### Search over biaxial strain in the (100) plane for a chosen density of Na2CuAgO4 (Amm2)

Search over biaxial strain in the (100) plane for Na2CuAgO4 (Amm2): the density should come to 3.808 g/cm³ within 0.005 g/cm³. Calculations: SevenNet-0, SevenNet. Calculations can be done at 0, +0.5, +1 and +1.5 % only.

Run 1 at 0 % yields 3.906 g/cm³. Current value: too high. It is known that stretching a crystal usually lowers its density. This points to +1 % as the next setting, and it gives 3.839 g/cm³. Drawing a straight line through the last two results gives about +1.46 %. +1.5 % is the nearest setting and yields 3.806 g/cm³. The search ends at +1.5 %. Value 3.806 g/cm³, target 3.808 g/cm³, three runs in total.